At which pressure does the density of Zr2CrMo5N8 (P2/m) reach 8.662 g/cm³, to within 0.010 g/cm³? Calculations with PBEsol in VASP answer this. The choice is restricted to 0, 3, 6 and 9 GPa.

The first run, at 0 GPa, gives 8.508 g/cm³. So far the result is too low. It is known that pressure raises the density. The search therefore moves to 6 GPa, which gives 8.656 g/cm³. The result is within the tolerance. The search is complete after two runs.